Target: a static permittivity of 10.2, within 0.3. Candidates: 10 crystals with the spinel structure. Each is calculated in turn with PBEsol in Quantum ESPRESSO.

The band gap of each candidate is known from earlier calculations. The table lists them.

```
candidate  band gap (eV)
Li2WO4             4.709
La2MgS4            1.545
MgIn2S4            1.731
Ge2SiN4            1.647
Mg2GeO4            3.238
Mg2SiO4            4.944
Al2CdS4            2.497
Mg2SnO4            2.018
MgAl2Se4           1.679
CdAl2O4            2.749
```

For crystals with the spinel structure, earlier results indicate that the static permittivity is mostly lower where the band gap is larger. The search uses this to decide which candidate to try.

Starting with Ge2SiN4 gives a static permittivity of 15.7. Above the target. A larger band gap is needed, so Li2WO4 comes next, with 4.709 eV. Its result is 10.2. This crystal meets the target. Done.